**On the biaxial strain in the (001) plane needed for a given mean nearest-neighbour distance in CdS (zinc blende)**

Calculations with PBE in VASP 6.6.1 are used to find at which biaxial strain in the (001) plane the mean nearest-neighbour distance of CdS (zinc blende) comes to 2.5735 Å, within 0.0008 Å. Runs could be performed at 0, +1, +2 and +3 % and at no other settings.

Starting at 0 %, the value obtained is 2.5687 Å.
The value so far was too low. Since stretching a crystal usually moves its atoms apart, the next run moved to +1 %, which gave 2.5737 Å.
That result is within the tolerance, and no further runs were needed.
For exactly 2.5735 Å, interpolation between the runs suggests about +0.96 %.